The task: find among 14 films that contain lanthanum one whose density of states near the Fermi level is 0.602 states/eV per atom, within 0.060 states/eV per atom. I worked through the candidates one at a time with PBEsol in the unnamed plane-wave code.

For each candidate, the mean nearest-neighbour distance is known from earlier calculations. Here are the values.

| candidate | crystal structure | film | mean nearest-neighbour distance (Å) |
|---|---|---|---|
| LaCo2Ge2(100) | I4/mmm | 6.0 Å | 2.4214 |
| SrLa(11-20) | WC type | 7.7 Å | 3.5346 |
| LaInCu2(110) | – | 7 Å, In at the surface | 2.7761 |
| LaMnAs(100) | – | 8 Å, La at the surface | 2.5208 |
| AcLaAg2(111) | – | 9 Å, Ag at the surface | 3.1900 |
| LaC2(001) | – | 13 Å, C at the surface | 1.7092 |
| LaAs(001) | rock salt | 15.3 Å | 3.0107 |
| AcLaSc2(111) | – | 9 Å, Sc at the surface | 3.3779 |
| La2GaIn(110) | P4/mmm | 8.0 Å | 3.1902 |
| La2Al2I(11-20) | P6_3/mmc | 4.4 Å | 2.9270 |
| La2SbTe3(100) | P4/nmm | 6.6 Å | 3.1080 |
| LaAlSi2(11-20) | P-3m1 | 8.3 Å | 2.5913 |
| La2Co3(110) | Cmce | 6.4 Å | 2.3814 |
| LaFeSi(100) | P4/nmm | 4.0 Å | 2.3788 |

To pick the next candidate, I leaned on a pattern seen in earlier results for films that contain lanthanum: where the mean nearest-neighbour distance is larger, the density of states near the Fermi level is mostly higher as well. I began with La2GaIn(110) and got 1.050 states/eV per atom. Since the value is too high, I chose LaInCu2(110), with a mean nearest-neighbour distance of 2.7761 Å, which is smaller. The result is 0.636 states/eV per atom. So this is the crystal the search was meant to find.